For MoS2 (single layer), what strain along a shortest lattice vector under uniaxial stress gives a band gap of 2.247 eV within 0.020 eV? Calculations with HSE06, done in Quantum ESPRESSO, will tell us. Keep in mind that a different method, PBE, was used to relax the crystal structures before these calculations were done. Only a fixed set of settings is available for the runs, namely -1.5, 0, +1.5 and +3 %.

To start, we try +3 %, which gives 1.894 eV. We started at the edge of the range of settings. That result was too low, which left only the settings on one side as candidates. Of these, +1.5 % came next, with a result of 2.035 eV.

We moved in the right direction but stopped short of the target. Going on to 0 % gives 2.162 eV. A linear estimate from the last two runs puts the target at roughly −1.0 %. The nearest setting available is −1.5 %, and the run there yields 2.239 eV. That is close enough to the target of 2.247 eV, and no further runs were needed. In total the search took four runs.